Finding the biaxial strain in the (001) plane that gives NaBH8O7 (P-1) a chosen density

I want to find the biaxial strain in the (001) plane at which NaBH8O7 (P-1) has a density of 1.798 g/cm³, within 0.004 g/cm³. For this I use PBE+D3(BJ) in VASP. The runs I have available cover -2, -1, 0, +1 and +2 % and nothing in between.

My first calculation is at -1 %. It gives 1.820 g/cm³. The current result is too high. I use the fact that stretching a crystal usually lowers its density, so +1 % is the natural next step. It gives 1.780 g/cm³.

A straight line through the last two runs reaches the target at about +0.1 %. The nearest setting available is 0 %, which gives 1.800 g/cm³. That is within the tolerance, so I stop here.

For reference, here are all of these runs in the order I carried them out.

\begin{tabular}{lr}
\hline
strain (\%) & density (g/cm³) \\
\hline
-1 & 1.820 \\
1 & 1.780 \\
0 & 1.800 \\
\hline
\end{tabular}